This search goes through 16 films with (11-20) faces to find one whose ionisation energy is 5.727 eV, within 0.100 eV. Candidates are run one at a time with PBEsol in Quantum ESPRESSO 7.5.

For each candidate, the band gap is already available from earlier calculations. The values are as follows.

```
candidate           crystal structure                    film  band gap (eV)
In2AsN(11-20)                     R3m                   7.7 Å           0.33
CdHg4Te5(11-20)                   R3m                   4.6 Å           1.39
GaAlN2(11-20)                     R3m                   9.4 Å           2.06
Mg2AsI(11-20)                    P3m1                   4.1 Å           1.33
Y2ScBiN4(11-20)                     –  8 Å, Bi at the surface           1.26
AlGaIn2N4(11-20)                  R3m                   6.7 Å           0.90
ZnTe(11-20)                  wurtzite                   6.4 Å           1.92
BaTiNi2Sb2(11-20)                 R3m                   4.3 Å           0.38
CaHgI2F2(11-20)                  R-3m                   7.8 Å           2.23
Ga3In2P5(11-20)                   R3m                   4.0 Å           1.76
Y2ScGaN4(11-20)                   R3m                   8.2 Å           0.63
ZnHgSeS(11-20)                   P3m1                   6.1 Å           1.52
AlGa2In2As5(11-20)                R3m                   4.1 Å           1.57
AlCuO2(11-20)                P6_3/mmc                   4.3 Å           1.33
Ga2In3As3P2(11-20)                R3m                   8.3 Å           1.11
Ge3Sn(11-20)                      R3m         8.3 Å, H-capped           0.71
```

Earlier results for films with (11-20) faces show that those with a larger band gap mostly have a higher ionisation energy. This guides which candidate to try next.

The search begins with CaHgI2F2(11-20), whose ionisation energy is 6.269 eV. Too high, so we choose a smaller band gap. The next candidate is ZnTe(11-20) (1.92 eV), which gives 5.465 eV. Fitting a straight line to the last two results places the target at a band gap of about 2.02 eV. GaAlN2(11-20), at 2.06 eV, is the closest of those left, and its result is 5.749 eV. That settles it after three runs: this crystal is the one we were looking for.